**Matching a target minimum optical phonon frequency within a set of crystals of two elements**

The question addressed is which of 12 crystals of two elements reaches a minimum optical phonon frequency of 113.59 cm⁻¹, within 10.00 cm⁻¹. The minimum optical phonon frequency is obtained candidate by candidate from rSCAN calculations in GPAW. The volume per atom of each candidate is known from earlier calculations and is listed below.

| candidate | volume per atom (Å³) |
|---|---|
| SiSn (Fmmm) | 28.42 |
| GaAs (wurtzite) | 22.91 |
| Li2Te (antifluorite) | 23.21 |
| SiC (wurtzite) | 10.35 |
| Si3Ge5 (P-43m) | 21.74 |
| SiGe (Pmma) | 21.40 |
| SiGe (wurtzite) | 21.40 |
| GeTe (R3m) | 27.89 |
| Si3C5 (P-43m) | 9.16 |
| AlAs (wurtzite) | 22.89 |
| SrH2 (fluorite) | 16.55 |
| InAs (wurtzite) | 28.35 |

Earlier results for crystals of two elements show that those with a larger volume per atom mostly have a lower minimum optical phonon frequency. This guides the choice of candidates.

Starting with SiC, one obtains a minimum optical phonon frequency of 271.59 cm⁻¹.

The value is above the target. A larger volume per atom is therefore sought, and SrH2 (16.55 Å³) is calculated next, giving 635.59 cm⁻¹.

The value obtained for SrH2 runs counter to the rule of thumb and lies further from the target. Other influences besides the volume per atom are thus at work, and the search goes on. As the result exceeds the target, the next candidate should have a larger volume per atom. SiSn, at 28.42 Å³, is chosen and yields 73.48 cm⁻¹.

According to a linear estimate based on the last two results, the target corresponds to a volume per atom of about 27.57 Å³. GeTe, at 27.89 Å³, is the closest candidate remaining and gives 109.23 cm⁻¹.

This result matches the target within the tolerance, so the crystal is the one being looked for. The search required four runs.